Which of 12 crystals that contain germanium has an effective electron mass of 0.434 mₑ, within 0.030 mₑ? We calculate the effective electron mass one candidate at a time with PBEsol in CP2K 2026.2. Structural relaxation was done in a separate step with r2SCAN, ahead of these calculations. The table below lists the minimum direct gap for every candidate, taken from earlier calculations.

| candidate | minimum direct gap (eV) |
|---|---|
| Hf3Ge3N8 (P-6) | 1.52 |
| Si2GeO6 (C2) | 4.93 |
| Ge5SnN8 (Pm) | 1.64 |
| Ti2SiGeO8 (Imm2) | 1.39 |
| GeSnO4 (P2_1/c) | 0.94 |
| HfGeO4 (P2_1/c) | 2.54 |
| SiGeO4 (P2_1) | 4.43 |
| Ge3Sn3N8 (R-3m) | 0.59 |
| HfSi2GeO8 (Immm) | 2.51 |
| Si2Ge3Sn (Cc) | 0.45 |
| Mg2SiGeO6 (Cc) | 3.77 |
| ZrHfGe2O8 (I-4) | 4.16 |

For crystals that contain germanium, earlier results suggest a simple guide: a larger minimum direct gap usually comes with a larger effective electron mass.

The search begins with Ge5SnN8, which gives 0.221 mₑ. We need to go up, so we try a larger minimum direct gap: HfGeO4 at 2.54 eV, which gives 0.418 mₑ. That meets the target of 0.434 mₑ, and this crystal is the one we were after.